At which strain along [0001] under uniaxial stress does the effective electron mass of Si7GeC8 (R3m) reach 0.437 mₑ, within 0.004 mₑ? This section answers the question with PBE calculations in VASP 6.6.1. Keep in mind that the settings are fixed in advance. Only -3, -2, -1 and 0 % can be used.

At -3 %, the first run gives a value of 0.416 mₑ. The first run used a setting at one end of the range, and its value came out too low. Only settings on one side remain, so the next run uses -2 %. It gives 0.437 mₑ. Since this is close enough to 0.437 mₑ, the search is complete.